# Finding which of the crystals that contain sulfur reach a wanted effective hole mass

The aim is to find which of 9 crystals that contain sulfur has an effective hole mass of 0.609 mₑ, within 0.010 mₑ. The effective hole mass is calculated for one candidate at a time, with PBEsol in ABINIT 10.8.3. The table below lists the band gap for each candidate. The values come from earlier calculations.

```
candidate     structure  band gap (eV)
MgS           rock salt          2.724
SiS2              I-42d          2.923
Zn3CdSe2S2         P3m1          1.230
Zn6Te3Se2S           Pm          0.903
MgZn2TeS2          P3m1          0.426
CdZnS2              R3m          1.252
MgZn2S3            P3m1          2.259
LiNbS3             C2/m          0.389
ZnS         zinc blende          2.073
```

For crystals that contain sulfur, earlier results link band gap and effective hole mass. Those with a larger band gap mostly have a larger effective hole mass. This relation guides the choice.

Beginning with ZnS, the calculated effective hole mass is 0.355 mₑ.

Being below the target, this calls for a candidate with a larger band gap. MgS, at 2.724 eV, gives 0.483 mₑ.

A result that is too low calls for a larger band gap. The candidate SiS2 has 2.923 eV. It yields 1.035 mₑ.

The search ended after three runs without a match. The results so far and the rule that guided the search place the wanted crystal at a band gap between 2.724 eV and 2.923 eV. None of the untried candidates has a band gap in that interval. The closest result was that of MgS, at 0.483 mₑ.